I want to find the biaxial strain in the (001) plane at which AlIn2Sb2As (F222) has a density of 6.202 g/cm³, within 0.020 g/cm³. For this I use PET-OMat-S in UPET. Runs are possible at -3, -1.5, 0, +1.5 and +3 %, and at no other settings.

My first calculation is at 0 %. It gives 6.311 g/cm³. I have a value that is too high. Because stretching a crystal usually lowers its density, the next setting to try is +3 %, and it yields 6.087 g/cm³.

A straight line through the last two runs reaches the target at about +1.5 %. The nearest setting available is +1.5 %, which gives 6.194 g/cm³. This is close enough to the target of 6.202 g/cm³, and the search ends after three runs.

The table below lists all the runs I have just described, in the order in which I made them.

| strain (%) | density (g/cm³) |
|---|---|
| 0 | 6.311 |
| 3 | 6.087 |
| 1.5 | 6.194 |